In this example we ask which of 11 crystals of two elements has a maximum zone-centre phonon frequency without LO shift of 97.86 cm⁻¹, within 20.00 cm⁻¹. The maximum zone-centre phonon frequency without LO shift is calculated for one candidate at a time, using PBEsol in the unnamed plane-wave code.

We already know the mean atomic mass of all candidates. It is listed below.

```
candidate	structure	mean atomic mass (u)
SnC	zinc blende	65.36
ZrHf3	Pmm2	156.67
CuAg	Pmmn	85.71
VPt	CsCl type	123.01
CoS	NiAs type	45.50
ReW	CsCl type	185.03
V7Cu	I4/mmm	52.52
TiMo8	I4/mmm	90.61
MoO2	P4_2/mnm	42.65
LaS	rock salt	85.48
Ta3Mo2	R-3m	146.95
```

Among crystals of two elements, a higher mean atomic mass has mostly gone together with a lower maximum zone-centre phonon frequency without LO shift in earlier results. This helps us decide which candidate to try next.

1. To begin with, we calculate V7Cu and find a maximum zone-centre phonon frequency without LO shift of 304.56 cm⁻¹.
2. The result exceeds the target. Following the rule of thumb, we move to a higher mean atomic mass and calculate VPt, whose mean atomic mass is 123.01 u. The result is 150.98 cm⁻¹.
3. Assuming a straight line through the two most recent points, the target should correspond to a mean atomic mass of about 147.39 u. We therefore calculate Ta3Mo2, whose mean atomic mass of 146.95 u is closest, and obtain 236.36 cm⁻¹.
4. This is a step in the wrong direction, although the rule of thumb suggested otherwise. The mean atomic mass is clearly not all that counts, as the case of Ta3Mo2 shows. We are above the target, so we look for a higher mean atomic mass. The choice falls on ReW, with 185.03 u, which gives 90.25 cm⁻¹.

This is the crystal we were looking for, and the search ends here after four runs.